Screening of crystals of space group P-42m for a target formation energy

It is to be found which of 15 crystals of space group P-42m reaches a formation energy of −0.4966 eV/atom to within 0.1000 eV/atom. For this, PBE calculations in the unnamed plane-wave code are run on one candidate at a time. The following table lists the mean nearest-neighbour distance of the candidates, taken from earlier calculations.

| candidate | mean nearest-neighbour distance (Å) |
|---|---|
| NaSrLaTi4PbO12 | 2.095 |
| Li6WSiSe8 | 2.414 |
| InCuO | 2.028 |
| ScAlB2N4 | 1.744 |
| Li6WSiO8 | 1.840 |
| NaSr2LaTi4O12 | 2.090 |
| NaCa2LaTi4O12 | 2.065 |
| ScAlGa2N4 | 1.958 |
| LiCuS | 2.415 |
| Li6WSiS8 | 2.279 |
| ZnCd2Sb2P4 | 2.610 |
| Li6WSiTe8 | 2.634 |
| Si14GePb | 2.397 |
| Ga2HgS4 | 2.360 |
| Al5Au4Sn3 | 2.689 |

In choosing candidates, use is made of earlier results for crystals of space group P-42m, in which a higher formation energy was mostly found where the mean nearest-neighbour distance was larger.

A first calculation was made for ScAlGa2N4, giving −0.8920 eV/atom.

To bring the result up, a candidate with a larger mean nearest-neighbour distance is needed. The next calculation is for NaCa2LaTi4O12, with a mean nearest-neighbour distance of 2.065 Å, and gives −3.0699 eV/atom.

The result for NaCa2LaTi4O12 moved away from the target, against the rule of thumb, so the mean nearest-neighbour distance is evidently not all that counts. The search was continued. Since the result was too low, Al5Au4Sn3 was chosen next for its larger mean nearest-neighbour distance of 2.689 Å. A value of −0.2790 eV/atom was obtained.

According to a straight line through the last two results, a mean nearest-neighbour distance of about 2.640 Å is needed. The nearest remaining candidate, Li6WSiTe8 (2.634 Å), gave −0.4966 eV/atom.

The target of −0.4966 eV/atom is met by this crystal, so the search is ended here.